Among 16 crystals of space group I4/mmm, a density of 5.5 g/cm³ (tolerance 0.2 g/cm³) is sought. Each candidate is calculated in turn with PW91 using SIESTA 5.4.2.

The mean atomic mass of each candidate is already known and is listed below.

| candidate | mean atomic mass (u) |
|---|---|
| Ba2HfO4 | 73.9 |
| MoSi2 | 50.7 |
| HfTi2N3 | 52.7 |
| NaCuO | 34.2 |
| YAg2B2C | 56.4 |
| Ba2ZrO4 | 61.4 |
| Ba4ZrHfPb2O12 | 71.3 |
| BaO2 | 56.4 |
| YSc2N3 | 36.8 |
| Sc2InN3 | 41.1 |
| VAl3 | 33.0 |
| BaGe2P2 | 68.9 |
| Al2Pt | 83.0 |
| Fe2Ni | 56.8 |
| Be12Ni | 12.8 |
| Ba2TiO4 | 55.2 |

Trend from earlier results, limited to crystals of space group I4/mmm: higher mean atomic mass, mostly higher density. Candidates are picked accordingly.

The first candidate is YAg2B2C, with a calculated density of 6.7 g/cm³. The result exceeds the target. Next is a crystal with a lower mean atomic mass, Sc2InN3 (41.1 u), which gives 5.6 g/cm³. This is the crystal that was looked for, after two runs.